For CaCN2 (R-3m), the share of Ca replaced by Cd is varied until the lattice parameter b is 3.663 Å within 0.006 Å. Each run is a PBEsol calculation in VASP. Calculations are available at 0, 33.3, 66.7 and 100 % and at no other settings.

Starting at 33.3 %: 3.602 Å. Too low. With one point the direction is unknown, so the next run is at 66.7 %, giving 3.560 Å.

The last change moved away from the target, so 0 %, on the other side, is next and gives 3.662 Å. The search ends with this run, as the result lies within the tolerance.

Table of these runs, chronological:

```
share replaced (%)	b (Å)
33.3	3.602
66.7	3.560
0	3.662
```